At what strain along [0001] under uniaxial stress does HfRhGe (P-62m) have a uniaxial stress of 2.7 GPa, within 0.3 GPa? Calculations with MACE-MPA-0 in MACE answer this. The data cover the settings -2, -1, +1 and +2 % and no others.

The search begins at +1 %, with a result of 1.4 GPa. It is known that more stretching needs more tensile stress. With the current value too low, the next run uses +2 % and yields 2.8 GPa. With that, the result lies within the tolerance, and the search stops after two runs.